This section looks for the share of Te replaced by Se that brings the refractive index of BeTe (zinc blende) to 2.547 within 0.010. Each run is a PBE+D3(BJ) calculation in Quantum ESPRESSO 7.5. The geometries come from an earlier relaxation with PBEsol. The settings we are able to run are 0, 25, 50, 75 and 100 %, and no others.

At 25 %, our first calculation gives 2.690. That is too high. One run does not tell us which way to go, so we make a second run at 50 %, which gives 2.623. Fitting a straight line to the last two points gives about 78 %. The closest setting we can use is 75 %, with a result of 2.544. That is close enough to 2.547, and the search ends after three runs.